Among 11 crystals that contain carbon, we search for one whose effective electron mass equals 0.75 mₑ to within 0.02 mₑ. Each candidate is calculated in turn with mBJ in VASP. Structural relaxation had been carried out beforehand with HSE06, and these structures were used without change.

Earlier calculations provide the band gap for all of the candidates, summarised in the table that follows.

| candidate | band gap (eV) |
|---|---|
| SiC (zinc blende) | 2.339 |
| SiC2N4 (Pn-3m) | 5.871 |
| MgZnC2N4 (I2_12_12_1) | 5.547 |
| ZnCN2 (I-42d) | 5.176 |
| MgZnC2N4 (P2/m) | 3.644 |
| MgCN2 (R-3m) | 5.168 |
| SiC (P3m1) | 2.713 |
| Mg3ZnC4N8 (R-3m) | 4.071 |
| ZnCN2 (R-3m) | 3.697 |
| MgZn3C4N8 (R-3m) | 3.623 |
| GeCO4 (I-4) | 7.502 |

Earlier results for crystals that contain carbon show that those with a larger band gap mostly have a larger effective electron mass. This trend guides the choice among the candidates.

Starting with MgZnC2N4 (I2_12_12_1), we obtain an effective electron mass of 0.94 mₑ. As the value is too high, the next candidate should have a smaller band gap. For MgCN2, with 5.168 eV, the calculation gives 1.00 mₑ. For MgCN2, the value moved the wrong way despite its band gap, which shows that other factors play a part. The search goes on. Being above the target, this result leads us to ZnCN2 (R-3m), which has a smaller band gap of 3.697 eV. The calculation returns 0.76 mₑ. That crystal meets the target within the tolerance, so the search concludes here, having taken three runs.